### Exercise: finding a target density of states near the Fermi level among crystals that contain ruthenium

Among 9 crystals that contain ruthenium, which one has a density of states near the Fermi level of 1.41 states/eV per atom, to within 0.04 states/eV per atom? Each candidate is calculated in turn with PBEsol, using VASP 6.6.1.

Earlier calculations give the mean nearest-neighbour distance of each candidate, as listed in the table below.

```
candidate           mean nearest-neighbour distance (Å)
LaFe2RuO6 (R3)                                   1.9809
KLaRu2O6 (P4/mmm)                                2.0905
MnCoRu2 (P3m1)                                   2.4579
PdRu (P4/mmm)                                    2.6713
Ta2Co3RhRu2 (C2/m)                               2.6325
MgRu (P4/mmm)                                    2.6977
CoRu7 (Im-3m)                                    2.5923
LaGdRu4Si4 (Cmmm)                                2.5329
TiTa2Ru3 (P-3m1)                                 2.6725
```

Previous work on crystals that contain ruthenium shows that a larger mean nearest-neighbour distance mostly comes with a higher density of states near the Fermi level, which gives us a sensible order in which to try the candidates. The first candidate is LaGdRu4Si4, whose density of states near the Fermi level comes out at 0.53 states/eV per atom. The result is below the target, so we move to a crystal with a larger mean nearest-neighbour distance. We choose MgRu (2.6977 Å), which gives 1.40 states/eV per atom. That is within the tolerance, so the search ends here after two runs.